Task: among 10 crystals of four elements, find one whose shear modulus is 56.22 GPa, within 5.00 GPa. Candidates are computed one after another. We use PET-MAD-S 1.6 in UPET. Each candidate's volume per atom was calculated before. The values are listed here.

| candidate | volume per atom (Å³) |
|---|---|
| Hf3TaNb2C6 (P-3m1) | 11.74 |
| HfSi4GeN8 (P1) | 10.70 |
| KSc2AgTe4 (P2/m) | 29.79 |
| Hf2SiGeO8 (C2/m) | 10.50 |
| Al2GaBN4 (Fmm2) | 9.41 |
| Ga3SbAsP (Cm) | 23.72 |
| Nb12Al2GaSn (Fm-3) | 17.82 |
| Hf3TaSiGe (Aem2) | 18.09 |
| YAl2GaN4 (P-42m) | 12.41 |
| HfNb2Mo3N6 (P3m1) | 10.60 |

We limit the rule to crystals of four elements. For these, earlier results show that a larger volume per atom mostly means a lower shear modulus. The next candidate is chosen accordingly.

The first candidate is Hf3TaNb2C6. Its shear modulus comes out as 173.19 GPa.

Too high. The next candidate needs a larger volume per atom. We take Ga3SbAsP, at 23.72 Å³. The result is 39.28 GPa.

The value is too low. We choose Hf3TaSiGe, whose volume per atom is smaller, at 18.09 Å³. It returns 91.49 GPa.

The search ends without a match. The results so far and the search rule place the wanted crystal at a volume per atom between 18.09 Å³ and 23.72 Å³. None of the untried candidates lies in that range. The closest result is that of Ga3SbAsP, at 39.28 GPa.